For Bi2TeSe2 (R-3m), the strain along [0001] under uniaxial stress is sought at which the band gap comes to 0.499 eV, with a tolerance of 0.008 eV. The runs are rVV10 calculations performed in Quantum ESPRESSO 7.5. Runs can be performed at 0, +1.2, +2.4 and +3.6 % and at no other settings.

The initial run is made at 0 % and yields 0.443 eV.

The search began at an extreme of the available settings. The value obtained there was too low, which leaves only settings on one side. Of these, +2.4 % is taken next and gives 0.518 eV.

As the runs at 0 % and +2.4 % lie on either side of the target, the setting +1.2 % between them is tried next and gives 0.478 eV.

No available setting meets the tolerance. The neighbouring settings +1.2 % and +2.4 % bracket the target of 0.499 eV, and of these +2.4 % comes closest, with 0.518 eV. Interpolating linearly between them gives an estimate of about +1.8 %.